Finding the thickness of a film with (110) faces that sets the electron affinity of NaC (I4_1/acd)

At which thickness of a film with (110) faces does the electron affinity of NaC (I4_1/acd) reach 0.854 eV, within 0.050 eV? Calculations with PBEsol in GPAW answer this. Only the values 4.7, 7.1, 9.5 and 11.8 Å can be sampled in the calculations.

We start at 9.5 Å. The result is 1.641 eV. The result is above the target. A single run cannot show the direction, so the next run is at 4.7 Å. It gives 0.830 eV. This is within the tolerance of the target. The search ends here.